**Candidate search for a given maximum zone-centre phonon frequency without LO shift among crystals of space group P6_3mc**

Search among 11 crystals of space group P6_3mc for a maximum zone-centre phonon frequency without LO shift of 311.45 cm⁻¹, within 30.00 cm⁻¹. Method: PBE in CP2K, one candidate per run. Previously calculated mean nearest-neighbour distances of the candidates are as follows.

```
candidate  mean nearest-neighbour distance (Å)
SnSiO4                                   1.672
VInC2                                    1.966
TiSiO4                                   1.662
Cd2SeS                                   2.607
TaInC2                                   2.062
SnC                                      2.216
NbGaC2                                   2.036
WSiC2                                    1.939
SiGe3                                    2.443
TaGaC2                                   2.030
LiCSN                                    1.497
```

Among crystals of space group P6_3mc, a larger mean nearest-neighbour distance mostly goes with a lower maximum zone-centre phonon frequency without LO shift, according to earlier results. The search uses this.

First candidate: VInC2. Its maximum zone-centre phonon frequency without LO shift is 879.74 cm⁻¹. A candidate with a larger mean nearest-neighbour distance should bring the value down. The next one is SiGe3, whose mean nearest-neighbour distance is 2.443 Å, and it gives 380.95 cm⁻¹. A straight line through the last two results puts the target at a mean nearest-neighbour distance of about 2.509 Å. Nearest among those left: Cd2SeS (2.607 Å), giving 276.28 cm⁻¹. Outcome: no match. Expected mean nearest-neighbour distance: 2.443 Å to 2.607 Å, based on results to date and the rule guiding the search. Untried candidates in this interval: none. Closest: Cd2SeS, at 276.28 cm⁻¹. Total: three runs.